Calculations with PBE in the unnamed code were used to find the share of Ga replaced by Al that brings the density of GaInAsP (P3m1) to 4.27 g/cm³ within 0.04 g/cm³. Calculations are available only at 0, 33.3, 66.7 and 100 %.

The first run, at 100 %, gives 4.14 g/cm³. An end setting was used first and its value is too low. Only one side is left to search, and 33.3 % comes next, with 4.59 g/cm³. A linear estimate based on the last two runs gives about 81 %. Of the available settings, 66.7 % is closest. It yields 4.36 g/cm³. Neither 66.7 % nor 100 %, which are neighbouring settings, gives a result within the tolerance of the target, although the target of 4.27 g/cm³ lies between their results. The closer of the two is 66.7 %, at 4.36 g/cm³. The target would be reached at about 80 % on a straight line between them.